At which share of Sc replaced by Al does ScN (rock salt) have a Debye temperature of 911.1 K? Tolerance 10.0 K. Runs use PBEsol in GPAW 26.7.0. The available settings are 0, 25, 50, 75 and 100 %. Nothing in between can be run.

First run at 100 %: 1206.0 K. The first run used the setting at one end of the range. Its value was too high. Only settings on one side are left, so 50 % is next. It gives 1001.5 K.

From a straight line through the last two results: about 28 %. Nearest setting, 25 %, gives 947.6 K. A line through the last two points hits the target near 8 %. Closest option is 0 %. Got 912.1 K. Close enough to 911.1 K. Search done after four runs.